This search looked for a minimum direct gap of 1.5 eV, within 0.1 eV, among 9 crystals of three elements. The minimum direct gap was computed candidate by candidate with TM in VASP 6.6.1. Known values of the mean atomic mass for the candidates were as follows.

| candidate | structure | mean atomic mass (u) |
|---|---|---|
| NbAgN2 | R-3m | 57.2 |
| LiInSe2 | R-3m | 69.9 |
| LaNbSe4 | I4_1/a | 91.3 |
| Al2AsP | R3m | 40.0 |
| Mg3HgTe4 | P-43m | 98.0 |
| CaMg3Se4 | Cm | 53.6 |
| GeSiO3 | cubic perovskite | 29.7 |
| LaNbO4 | I4_1/a | 49.3 |
| LaNbS4 | I4_1/a | 60.0 |

Earlier results for crystals of three elements showed that those with a higher mean atomic mass mostly had a smaller minimum direct gap. This trend guided the choice of candidates. Candidate 1, LaNbSe4, gave a minimum direct gap of 0.9 eV. The result lay below the target. The next candidate, LiInSe2, had a lower mean atomic mass (69.9 u) and gave 1.3 eV. A straight line through the two latest results set the target near a mean atomic mass of 59.2 u, so LaNbS4, at 60.0 u, was calculated next. It gave 1.4 eV. This was the crystal sought, and the search for 1.5 eV ended after three runs.